### Data on Zn2CdHgS4 (Cm): band gap versus pressure

The search described below seeks the pressure at which Zn2CdHgS4 (Cm) has a band gap of 1.82 eV, within 0.01 eV, with every run done with LAK in VASP. Each structure entered these calculations after a prior relaxation with r2SCAN. Runs are available at 0, 1.5, 3 and 6 GPa and at no other settings, which means the setting in question can only be one of these.

The initial run is made at 1.5 GPa and gives 1.69 eV. As the result is too low and the direction of change is not yet known, the next run is placed at 3 GPa, which yields 1.74 eV. Drawing a straight line through the two most recent points puts the target at roughly 5.4 GPa, and the run at 6 GPa, the nearest available setting, yields 1.82 eV. That is close enough to 1.82 eV to fall within the tolerance, and no further runs were needed.